Search of crystals that contain ruthenium by maximum zone-centre phonon frequency without LO shift

Which of 12 crystals that contain ruthenium has a maximum zone-centre phonon frequency without LO shift of 345.3 cm⁻¹, within 20.0 cm⁻¹? The maximum zone-centre phonon frequency without LO shift is calculated for one candidate at a time, with PBEsol in the unnamed plane-wave code. Known values of the mean atomic mass for all candidates:

| candidate | structure | mean atomic mass (u) |
|---|---|---|
| TaRu3Si2 | P4/mmm | 90 |
| Ba2TlRuO6 | Fm-3m | 68 |
| Al5Ru | Pmmm | 39 |
| ZrPtRuSi2 | I-4m2 | 89 |
| InRu2W | Heusler | 125 |
| AlAgPtRu | F-43m | 108 |
| TiIrRuW | P4mm | 131 |
| TaAlRhRu | P4mm | 103 |
| ZrRu2PbO6 | P4/mmm | 60 |
| Li3RuC4 | Immm | 21 |
| CuRuW2 | I4/mmm | 133 |
| Al3NiCuRu | P4mm | 51 |

We choose by mean atomic mass. For crystals that contain ruthenium, a higher mean atomic mass has mostly gone with a lower maximum zone-centre phonon frequency without LO shift.

We begin with InRu2W and get 209.4 cm⁻¹. Below the target. The next candidate, AlAgPtRu, has a lower mean atomic mass of 108 u. It gives 254.9 cm⁻¹. Draw a straight line through the last two results. It meets the target at a mean atomic mass of about 74 u. So we try Ba2TlRuO6, whose mean atomic mass is 68 u. It gives 716.2 cm⁻¹. A linear estimate from the last two results gives a mean atomic mass of about 100 u. The closest remaining candidate is TaAlRhRu (103 u). Its result is 340.0 cm⁻¹. This crystal fits. The search stops here.